## Which biaxial strain in the (0001) plane brings the minimum optical phonon frequency of Si2Ge (P-3m1) to its target value

The question for this part of the work was at what biaxial strain in the (0001) plane the minimum optical phonon frequency of Si2Ge (P-3m1) comes to 86.8 cm⁻¹, within 0.5 cm⁻¹. We answered it with SevenNet-0 calculations in SevenNet 0.13.0. Our runs are restricted to -2, -1, 0, +1 and +2 %, which means any answer must come from among these points.

Our starting point was +2 %, where the calculation gave 76.8 cm⁻¹. Since the first result was too low and had come from a setting at the edge of the range, every remaining candidate lay on a single side of it. The search moved to +1 %, and this run gave 77.3 cm⁻¹. The direction was right but the step was too small, so the following run went further, to 0 %, where we found 78.7 cm⁻¹. The value moved toward the target but did not reach it, so we pushed on to -1 % and obtained 81.9 cm⁻¹. The last two runs, joined by a straight line, point to about -2.5 %. At -2 %, the nearest setting we could use, the calculation gave 86.6 cm⁻¹. Since this is within the tolerance, the search was complete.